# Finding the share of Cd replaced by Zn that gives CdCN2 (R-3m) a chosen density

We asked at which share of Cd replaced by Zn the density of CdCN2 (R-3m) reaches 4.424 g/cm³, to within 0.030 g/cm³, and answered this with MS-B86bl calculations in VASP. Only the settings 0, 33.3, 66.7 and 100 % are accessible in these calculations.

At 66.7 %, the first calculation yields 4.239 g/cm³. This is too low, and a single run does not show in which direction to move, so a second run was made at 0 %. It gives 4.587 g/cm³. The linear estimate based on the last two runs is about 31 %. At 33.3 %, the nearest setting available, the result is 4.432 g/cm³. This is within the tolerance of the target, and the search ends here.